We search 13 crystals of the Cu3Au type for a transverse speed of sound of 4.42 km/s, with a tolerance of 0.10 km/s. Candidates are calculated one by one using PET-OMat-S in UPET. Each candidate's mean atomic mass is already available. The table lists it.

| candidate | mean atomic mass (u) |
|---|---|
| Ru3Mo | 99.8 |
| YSn3 | 111.3 |
| La3Sn | 133.9 |
| Ru3Ge | 94.0 |
| MgAg3 | 87.0 |
| Co3Ru | 69.5 |
| Li3Cu | 21.1 |
| Ni3Au | 93.3 |
| La3Pb | 156.0 |
| CuPd3 | 95.7 |
| Co3Ir | 92.3 |
| ScAl3 | 31.5 |
| TiAl3 | 32.2 |

Among crystals of the Cu3Au type, a higher mean atomic mass has mostly gone with a lower transverse speed of sound in earlier results. The search uses this to choose candidates. First we calculate Co3Ru: the transverse speed of sound is 3.27 km/s. The value is too low. ScAl3, with a lower mean atomic mass of 31.5 u, comes next and gives 4.47 km/s. The search ends with this crystal, which meets the target after two runs.